For PtTeS (P3m1), the share of S replaced by Sb that brings the distance to the site's neighbours to 2.67 Å within 0.01 Å was sought through calculations with PBE+D3(BJ) in VASP 6.6.1. Runs are restricted to the settings 0, 11.11, 16.67 and 25 %.

The first run, at 16.67 %, gave 2.65 Å.

As the value was too low and the direction of change was not yet known, a second run was made at 0 %. It gave 2.50 Å.

The change moved away from the target. A run at 25 %, on the opposite side, gave 2.67 Å.

As this falls within the tolerance, no further settings were examined.